The question here is which of 12 crystals of space group P3m1 that contain nitrogen has a band gap of 1.16 eV, within 0.10 eV, where the band gap is calculated with MS2 in GPAW 26.7.0 one candidate at a time. The geometries were taken from an earlier relaxation with PBEsol.

Below, each candidate is shown with its mean atomic mass, known beforehand.

```
candidate,mean atomic mass (u)
Y2GaN3,48
ScAlInN3,38
GaInN2,53
GaBSbN,54
ScAlN2,25
CdSiN2,42
ScGaN2,36
ScAlGaN3,31
ScInN2,47
InAlN2,42
Cd2SiGeN4,48
GaAlN2,31
```

To pick candidates, we rely on what earlier results for crystals of space group P3m1 that contain nitrogen show: those with a higher mean atomic mass mostly have a smaller band gap.

The search begins with GaInN2, at 0.34 eV.

Below target. The next choice is ScInN2, with a lower mean atomic mass of 47 u. Its result is 1.48 eV.

The target lies below this value. The next crystal should have a higher mean atomic mass, and Y2GaN3, at 48 u, is chosen. Its result is 1.12 eV.

This is the crystal we were looking for, so the search ends here, after three runs.